The search covers 11 crystals of space group P-42m for an effective hole mass of 1.77 mₑ, within 0.06 mₑ. Each candidate is run separately with PBE in VASP 6.6.1. The table lists the band gap of each candidate, as known from earlier calculations.

\begin{tabular}{lr}
\hline
candidate & band gap (eV) \\
\hline
YAl2InN4 & 1.3 \\
B4SbAs2P & 0.9 \\
CaLi2I4 & 4.1 \\
Al6GaBAs8 & 0.7 \\
In2HgS4 & 1.1 \\
GeSnC6 & 0.8 \\
InTl2SbS4 & 1.0 \\
Al6GaBP8 & 1.3 \\
MgZn2CdSe4 & 1.2 \\
CaZn6CdS8 & 1.9 \\
NaCa2LaTi4O12 & 1.9 \\
\hline
\end{tabular}

Since a larger band gap has mostly meant a larger effective hole mass for crystals of space group P-42m in earlier results, the next candidate is picked by its band gap. First up is InTl2SbS4, at 0.65 mₑ. To go up, the next choice is NaCa2LaTi4O12, whose band gap of 1.9 eV is larger. It gives 1.80 mₑ. The result meets the target of 1.77 mₑ, which ends the search with this crystal.